This section describes a search among 11 films that contain indium for an electron affinity of 4.09 eV (tolerance 0.08 eV). Candidates were calculated sequentially with RPBE in SIESTA 5.4.2. The atomic positions and cell parameters used were those obtained from a previous PBEsol relaxation. For reference, the values of band gap obtained in earlier calculations are summarised below for all candidates.

\begin{tabular}{lrrr}
\hline
candidate & crystal structure & film & band gap (eV) \\
\hline
AlInSbP(11-20) & R3m & 10.5 Å & 0.36 \\
In4AsP2N(11-20) & R3m & 4.0 Å & 1.80 \\
GaInAs2(11-20) & R3m & 6.2 Å & 0.38 \\
ScGaInN3(11-20) & P3m1 & 9.5 Å & 0.20 \\
AlGa3In2As6(10-10) & P31m & 12.3 Å & 1.27 \\
Ga4InSb5(11-20) & R3m & 8.8 Å & 0.74 \\
AlIn3P4(11-20) & P3m1 & 10.2 Å & 1.62 \\
AlIn2Cu3O6(100) & C2/m & 5.1 Å & 1.16 \\
GaInN2(100) & Pmn2\_1 & 5.0 Å & 0.74 \\
ScInN2(010) & Pna2\_1 & 3.5 Å & 2.02 \\
YSc2InN4(100) & I-4m2 & 11.6 Å & 1.07 \\
\hline
\end{tabular}

Among films that contain indium, a larger band gap has in earlier results mostly gone with a smaller electron affinity. The selection of candidates was guided accordingly.

The calculation for YSc2InN4(100), the first candidate, gives 2.22 eV.

This is too low, so a crystal with a smaller band gap was chosen next: AlInSbP(11-20), with a band gap of 0.36 eV. It gives 4.08 eV.

This crystal meets the requirement, and no further candidates were examined.